### Which of the crystals that contain arsenic comes closest to a target formation energy

Here the task is to pick, out of 11 crystals that contain arsenic, one whose formation energy is -0.39 eV/atom, within 0.02 eV/atom. Each candidate is run separately with PBEsol in Quantum ESPRESSO 7.5.

Below is the mean atomic mass of each candidate, which is known in advance.

| candidate | structure | mean atomic mass (u) |
|---|---|---|
| Al5SbAs2P2 | Imm2 | 46.85 |
| Mg6As2PBr3 | R32 | 47.20 |
| TaWMo3As5 | P3m1 | 102.72 |
| AlInAsP | I2_12_12_1 | 61.92 |
| BeCdPb2As4 | I-42m | 104.44 |
| NaFeAs | P4/nmm | 51.25 |
| TiVAs | P4/nmm | 57.91 |
| Al5AsP4 | R3m | 33.37 |
| In5SbAs2P2 | I-4m2 | 90.77 |
| AlIn4As3N2 | Cm | 73.90 |
| Al2Ga5Bi3As4 | R3m | 94.94 |

Among crystals that contain arsenic, a higher mean atomic mass mostly goes with a higher formation energy, at least in earlier results. That is a useful guide here.

1. I began with Al5AsP4 and got a formation energy of -0.55 eV/atom.
2. To bring the value up, NaFeAs is next, as its mean atomic mass is higher (51.25 u). The result is -0.27 eV/atom.
3. From a linear estimate, the target should be near a mean atomic mass of 43.59 u. Among the remaining crystals, Al5SbAs2P2 (46.85 u) is closest and gives -0.40 eV/atom.

It falls within the tolerance, so the crystal has been found.